### Search over pressure for a target change in volume per atom of NbC (rock salt)

Using MACE-MPA-0 in MACE 0.3.16, I searched for the pressure at which NbC (rock salt) has a change in volume per atom of -2.05 %, within 0.10 %. Only the settings 2.5, 5, 7.5 and 10 GPa are open to calculation here.

The first run, at 2.5 GPa, gives -0.73 %. At the extreme setting used first, the result was too high. I therefore turned to the remaining side and ran 7.5 GPa, which gives -2.10 %. This is within the tolerance, so I ended the search here.